This part records a search among 10 crystals of space group I-4m2 that contain arsenic for a band gap of 0.70 eV, within 0.04 eV. Each candidate was calculated on its own with LDA in FLEUR MaX-R8.1. The geometries were relaxed with PBEsol in a separate step before I ran these calculations.

For all candidates the mean atomic mass was known beforehand, as listed here.

```
candidate   mean atomic mass (u)
AlIn2As2P                  72.91
Al5SbAs4                   55.64
GaIn2As2P                  80.03
AlGa2SbAs2                 73.01
AlIn2AsP2                  65.58
Al2GaAs3                   58.08
AlGa2As2P                  57.87
AlIn2AsN2                  59.93
AlGa2As3                   65.20
In3Sb2As                  110.48
```

Among crystals of space group I-4m2 that contain arsenic, the earlier calculations mostly pair a higher mean atomic mass with a smaller band gap. I applied this rule only to crystals of space group I-4m2 that contain arsenic when choosing the next candidate.

First I calculated Al2GaAs3 and got 1.10 eV.

That is too high, so I moved to a crystal with a higher mean atomic mass: AlIn2As2P, at 72.91 u. It gave 0.46 eV.

A linear estimate from the last two results points to a mean atomic mass of about 67.35 u. Among those left, AlIn2AsP2 with 65.58 u comes closest, and its result was 0.73 eV.

This crystal is the one I was looking for, so the search ends here.